This section finds, by r2SCAN calculations in GPAW 26.7.0, the strain along [0001] under uniaxial stress at which the mean nearest-neighbour distance of TiVCN (R3m) comes within 0.0006 Å of 2.0954 Å. Calculations are available only at -1.2, 0, +1.2 and +2.4 %.

At 0 %, the calculation yields 2.0870 Å.

It is known that stretching a crystal usually moves its atoms apart. As the value so far is too low, the search continued with +2.4 %. The result was 2.0953 Å. This satisfies the tolerance for the target value 2.0954 Å, and the search ends after two runs.